**Dependence of the density of Y2ScInN4 (R3m) on biaxial strain in the (11-20) plane**

Calculations with PBE, performed in VASP 6.6.1, were used to establish at which biaxial strain in the (11-20) plane the density of Y2ScInN4 (R3m) came to 5.969 g/cm³ within a tolerance of 0.007 g/cm³. No settings other than -0.5, 0, +0.5 and +1 % could be used for the runs.

The initial setting was 0 %, for which 6.054 g/cm³ was obtained. The current value was too high, and because stretching a crystal usually lowers its density, the search turned to the side this implied. At +0.5 % the result was 6.011 g/cm³. The last two results, joined by a straight line, pointed to roughly +0.99 %. Since +1 % was the nearest available setting, the run was made there, giving 5.967 g/cm³. The value was within the tolerance, so the search concluded after three runs.